The aim was to find, among 11 lithium-doped crystals, a crystal with a substitution energy of -1.79 eV within 0.09 eV. Calculations used PET-OMat-S in UPET, one candidate after another. We list below the change in volume per atom of each candidate. The values come from earlier calculations.

```
candidate  crystal structure                      defect  change in volume (%)
In2Au           antifluorite  Li-doped, cell of 24 atoms                   1.3
ZnSe                  P6_3mc  Li-doped, cell of 36 atoms                   0.1
AgAu3             Cu3Au type  Li-doped, cell of 32 atoms                  -0.8
CdSiO3                   R32  Li-doped, cell of 40 atoms                  -1.3
MgGePb2N4                I-4  Li-doped, cell of 32 atoms                  -0.8
AuPt                 WC type  Li-doped, cell of 36 atoms                  -0.9
Mg2ZnCu3                R-3m  Li-doped, cell of 24 atoms                  -0.2
Si2GeC                  Pmm2  Li-doped, cell of 32 atoms                  -3.9
Bi2SeO2               I4/mmm  Li-doped, cell of 25 atoms                  -0.8
TiAl4Cu                 Cmmm  Li-doped, cell of 24 atoms                   0.9
Pd2Si                  P-62m  Li-doped, cell of 27 atoms                  -0.6
```

We guided the choice by a trend seen in earlier results for lithium-doped crystals. Those with a larger change in volume per atom mostly show a higher substitution energy.

For Li-doped TiAl4Cu, the first candidate, the substitution energy is 0.46 eV.

The result exceeds the target. Li-doped CdSiO3, with its smaller change in volume per atom of -1.3 %, gives -2.21 eV.

A straight line through the last two results points to a change in volume per atom near -1.0 %. The nearest candidate left is Li-doped AuPt (-0.9 %), and it gives -1.80 eV.

The result is within the tolerance, so the search ends with this crystal after three runs.